Which of 8 bismuth-doped crystals that contain sulfur has a substitution energy of 0.631 eV, within 0.100 eV? Candidates are calculated one at a time with PBE using GPAW. Each candidate has a known change in volume per atom from previous calculations. The table shows these values.

| candidate | crystal structure | defect | change in volume (%) |
|---|---|---|---|
| Co3Sn2S2 | R-3m | Bi-doped, cell of 28 atoms | 1.47 |
| Sn2Pb3SeS4 | Cm | Bi-doped, cell of 30 atoms | 0.13 |
| SiGeS4 | I-4 | Bi-doped, cell of 30 atoms | 5.49 |
| Sn2SeS3 | Ima2 | Bi-doped, cell of 24 atoms | 0.82 |
| NaYS2 | R-3m | Bi-doped, cell of 28 atoms | 0.97 |
| Li2S | Immm | Bi-doped, +3.6% biaxial strain in the (110) plane, cell of 24 atoms | 3.01 |
| ZnCu5Te2S4 | P3m1 | Bi-doped, cell of 36 atoms | −0.41 |
| Ge3TeSeS | Cm | Bi-doped, −1.5% biaxial strain in the (11-20) plane, cell of 24 atoms | 1.70 |

Earlier results for bismuth-doped crystals that contain sulfur show a trend. Those with a larger change in volume per atom mostly have a higher substitution energy. This trend guides the choice of candidates. First, Bi-doped Sn2SeS3 is calculated. It gives 0.922 eV. This is too high. So a crystal with a smaller change in volume per atom is next: Bi-doped Sn2Pb3SeS4, with 0.13 %. It gives 0.668 eV. The result is within the tolerance of the target. This crystal is the answer, found after two runs.